At what strain along [110] under uniaxial stress does the density of Ba2NbRuO6 (P4/mmm) reach 6.935 g/cm³, within 0.005 g/cm³? We answer this with r2SCAN calculations in VASP. Runs are limited to 0, +1, +2 and +3 %, and no intermediate settings are available.

We begin at 0 %, which gives 6.998 g/cm³. So far the value is too high. It is known that stretching a crystal usually lowers its density. The search therefore moves to +2 %, which gives 6.932 g/cm³. The target value is thus reached within the tolerance, and the search ends at this point.